The question is which of 9 point defects in crystals that contain nitrogen has a defect formation energy of 2.050 eV, within 0.400 eV. I calculated the defect formation energy for one candidate at a time, with PBEsol in VASP 6.6.1. From earlier calculations we have the outward shift of the neighbours for each candidate:

| candidate | crystal structure | defect | mean outward shift of neighbours (Å) |
|---|---|---|---|
| AlGa5N6 | Cm | Al-on-Ga antisite (site 3 of 5), cell of 24 atoms | −0.042 |
| Ti8N5 | P-4m2 | N vacancy (site 3 of 4), cell of 25 atoms | 0.027 |
| YAl2InN4 | P-42m | Y vacancy, cell of 31 atoms | 0.072 |
| Y2Sc3InN6 | C2/m | In-on-Y antisite, cell of 24 atoms | 0.004 |
| Al2GaB3N6 | P31m | Ga-on-Al antisite, cell of 36 atoms | 0.037 |
| B2PN | R3m | P vacancy, cell of 51 atoms | −0.247 |
| Sc3Al2N5 | C2/m | Sc vacancy (site 1 of 2), cell of 29 atoms | 0.102 |
| Nb2MoN3 | P-6m2 | Nb vacancy, cell of 23 atoms | 0.070 |
| AlGaIn2N4 | I-4 | Al vacancy, cell of 31 atoms | 0.255 |

Earlier results tell us something about point defects in crystals that contain nitrogen. When the outward shift of the neighbours is larger, the defect formation energy is mostly higher too. I relied on that. The first candidate is the Sc vacancy in Sc3Al2N5. Its defect formation energy comes out as 9.155 eV. Too high, so I picked the P vacancy in B2PN, whose outward shift of the neighbours is smaller at −0.247 Å. Its result is 2.022 eV. This is the one. The search among the crystals stops here.